For AlCoO3 (R-3), the goal is a mean nearest-neighbour distance of 1.8429 Å within 0.0010 Å, and PET-MAD-S 1.6 calculations in UPET 0.3.1 are used to find the pressure that achieves it. Only the settings 0, 3, 6 and 9 GPa were available for the calculations, and any answer must be drawn from them.

The search opens with a run at 0 GPa, which gives 1.8568 Å. The value so far was too high. Because pressure usually brings the atoms closer together, the next run used 6 GPa, which gave 1.8433 Å. That is close enough to the target of 1.8429 Å, and the search is complete after two runs.